## Selecting from crystals of four elements by formation energy

Out of 10 crystals of four elements, one with a formation energy of −2.2473 eV/atom is sought, within 0.0900 eV/atom. Each candidate is calculated in turn with MACE-MPA-0 in MACE 0.3.16.

For each candidate, the volume per atom is already known from previous calculations. The table lists these values.

| candidate | volume per atom (Å³) |
|---|---|
| ZrNbGe2S8 (Immm) | 21.089 |
| Zn2Cd2HgS5 (R3m) | 23.947 |
| TaWSi2Ge2 (C2/m) | 14.918 |
| Li2NbSbO6 (R-3) | 10.995 |
| Sr2PtTeO6 (I4/m) | 14.044 |
| ZrTiPb2O6 (I4/m) | 13.550 |
| SrTi2PbO6 (Cmcm) | 12.420 |
| Mg2Zn5CdO8 (Cm) | 12.850 |
| AuPdSnBi (P3m1) | 23.482 |
| InAgHg2Se4 (Cm) | 30.247 |

For crystals of four elements, earlier results show that the formation energy is mostly higher where the volume per atom is larger. This helps in choosing which candidate to try.

ZrNbGe2S8 is calculated first. The result is −0.5687 eV/atom. Too high. The search moves to a smaller volume per atom and takes Li2NbSbO6 (10.995 Å³). Its result is −2.2208 eV/atom. The result meets the target value −2.2473 eV/atom. This crystal is the one sought, found after two runs.